The aim is to find the shear strain between [1-100] and [11-20] at which In2O3 (R-3c) has a minimum direct gap of 3.52 eV, to within 0.01 eV. Calculations were carried out with DD-RSH-CAM in VASP 6.6.1. Before these calculations, all structures were relaxed with HSE06. Results can be obtained at 0, +2.25, +4.5 and +6.75 %, but not at intermediate or further settings.

At +2.25 %, the initial calculation yields 3.56 eV. The value is too high. To establish which way to move, a further run is made at +4.5 %, with the result 3.52 eV. The result is within the tolerance, so no further runs are needed. The search required two runs in total.